We want the strain along [001] under uniaxial stress at which the band gap of SiO2 (rutile) reaches 4.848 eV, within 0.020 eV, and we find it with PBEsol calculations in CP2K 2026.2. The runs are limited to 0, +1, +2 and +3 %, and nothing in between.

The first run, at 0 %, gives 4.981 eV.

Starting at an end of the range, we get a value that is too high. That leaves one direction to search in. +1 % comes next and gives 4.852 eV. That falls inside the tolerance around the target, and we are done after two runs.